We seek, among 12 crystals that contain gallium, a crystal whose density of states near the Fermi level is 0.42 states/eV per atom to within 0.03 states/eV per atom. Each candidate is calculated in turn using r2SCAN in VASP 6.6.1. Values of mean nearest-neighbour distance for the candidates, known from earlier calculations, are given in the table.

\begin{tabular}{lr}
\hline
candidate & mean nearest-neighbour distance (Å) \\
\hline
ScAl2GaAs4 (I4/mmm) & 2.6254 \\
SrAlGa (P-6m2) & 2.8533 \\
GaInSbP3 (P3m1) & 2.4977 \\
Sc2GaAg (P4/mmm) & 2.9351 \\
GaNi (CsCl type) & 2.4916 \\
Ga2AsN (R3m) & 2.0951 \\
MgGaAu (P-62m) & 2.7108 \\
Ga2PN (R3m) & 2.0694 \\
Li2GaAu (F-43m) & 2.6691 \\
Sc6GaTe2 (P-62m) & 2.8807 \\
GaInBi2 (P4/mmm) & 3.2628 \\
MnCr3GaIn (P4mm) & 2.4676 \\
\hline
\end{tabular}

The choice is guided by a trend seen in earlier results for crystals that contain gallium: a larger mean nearest-neighbour distance mostly comes with a higher density of states near the Fermi level.

The first run concerns Li2GaAu and gives 0.28 states/eV per atom. The result is below target, so a larger mean nearest-neighbour distance is called for. SrAlGa has 2.8533 Å and comes out at 0.44 states/eV per atom. This is the required crystal. The search took two runs.